Using PBE in VASP, we looked for the pressure at which the minimum optical phonon frequency of In2SbAs (P-4m2) comes to 34.0 cm⁻¹, allowing a deviation of 0.9 cm⁻¹. Calculations are available only at 0, 1.5, 3 and 4.5 GPa, so the answer is limited to these settings.

A first calculation at 1.5 GPa yields 40.0 cm⁻¹.
Since the value is too high and one run cannot tell which way to go, we checked 0 GPa as well and found 45.1 cm⁻¹.
A straight line through the last two runs reaches the target at about 3.3 GPa. The nearest available setting is 3 GPa, which gives 33.9 cm⁻¹.
This meets the target: at 3 GPa the value is 33.9 cm⁻¹, after three runs in total.